Searching among films with (001) faces for a wanted ionisation energy

Which of 12 films with (001) faces has an ionisation energy of 4.74 eV, within 0.10 eV? To find out, I calculated the ionisation energy for one candidate at a time. I used PBE in GPAW. These calculations start from structures that had already been relaxed with PBEsol. Earlier calculations give the band gap for every candidate. We collect them in the following table.

| candidate | crystal structure | film | band gap (eV) |
|---|---|---|---|
| TeO2(001) | P4_12_12 | 5.6 Å | 1.02 |
| SiGeO4(001) | P2_1 | 14.1 Å | 2.95 |
| Sc2GaN3(001) | I4/mmm | 6.6 Å | 0.97 |
| InS(001) | Pnnm | 7.9 Å | 1.31 |
| GaN(001) | rock salt | 12.7 Å | 0.27 |
| Si(001) | diamond | 16.3 Å, H-capped | 0.97 |
| GeTe(001) | rock salt | 4.3 Å | 0.51 |
| Si5S2O8(001) | – | 9 Å, S at the surface | 2.93 |
| Ti2SO3(001) | – | 9 Å, S at the surface | 2.02 |
| SnO2(001) | rutile | 8.0 Å | 0.62 |
| HfGeO4(001) | I4_1/a | 10.4 Å | 3.83 |
| RbLiF2(001) | C2/c | 3.9 Å | 5.01 |

We use a trend to guide the search. For films with (001) faces, earlier results link a larger band gap to a higher ionisation energy in most cases.

For the first run, I chose SnO2(001). Its calculated ionisation energy is 6.43 eV. The value lies above the target. A crystal with a smaller band gap is therefore next. This is GaN(001), at 0.27 eV. The result is 4.68 eV. The result lies within the tolerance. This crystal is the answer, found after two runs.